Which of these 11 crystals of space group Pc has a Young's modulus of 225.35 GPa, within 8.00 GPa? I calculate the Young's modulus one candidate at a time, with PET-OMat-S in UPET 0.3.1.

Known mean nearest-neighbour distances of the candidates, from earlier calculations:

| candidate | mean nearest-neighbour distance (Å) |
|---|---|
| Ga4SbAs2P | 2.46 |
| ZrHf2BCN | 2.30 |
| HfVS4 | 2.42 |
| CoNi2Cu4Ir | 2.51 |
| Na2AlGaTe4 | 2.77 |
| Zn2Cd2Hg2Se3S3 | 2.51 |
| TiVO4 | 1.90 |
| AlGa2InSb4 | 2.71 |
| HfSnS4 | 2.56 |
| Zn2GeSnN4 | 1.97 |
| GaIn2SbAsP | 2.57 |

I rely on a trend seen in earlier results for crystals of space group Pc: a larger mean nearest-neighbour distance usually means a lower Young's modulus.

Starting with Na2AlGaTe4: 19.59 GPa. That is below the target. Next is ZrHf2BCN, with a smaller mean nearest-neighbour distance of 2.30 Å. Result: 359.11 GPa. That is above the target. Next is AlGa2InSb4, with a larger mean nearest-neighbour distance of 2.71 Å. Result: 60.01 GPa. The last two results, joined by a straight line, point to a mean nearest-neighbour distance of about 2.48 Å. I pick Ga4SbAs2P, at 2.46 Å, and get 93.18 GPa. Too low a result was obtained, and the next candidate, HfVS4, was picked for its smaller mean nearest-neighbour distance of 2.42 Å. Its result is 99.20 GPa. I made five runs in total and found nothing. Judging by those results and the search rule, the wanted mean nearest-neighbour distance lies between 2.30 Å and 2.42 Å. I have no untried candidate there. The closest I got was 99.20 GPa, for HfVS4.